The strain along [111] under uniaxial stress is sought at which the volume per atom of CsMgF3 (cubic perovskite) reaches 14.55 Å³, within 0.03 Å³. This is answered by calculations with PBEsol in VASP 6.6.1. No settings other than -3, -1.5, 0, +1.5 and +3 % can be used for the runs.

The search is started at -1.5 %. The result is 14.42 Å³. +1.5 % is chosen next. The reason is that the current value is too low and stretching a crystal usually gives it more volume. The run at +1.5 % gives 14.67 Å³. From a linear estimate, the target is expected near +0.1 %. So 0 % is used, as the closest setting. The result is 14.54 Å³. The target of 14.55 Å³ is therefore reached within the tolerance. The search stops here.

For reference, the runs are tabulated below in the sequence in which they were performed.

| strain (%) | volume per atom (Å³) |
|---|---|
| -1.5 | 14.42 |
| 1.5 | 14.67 |
| 0 | 14.54 |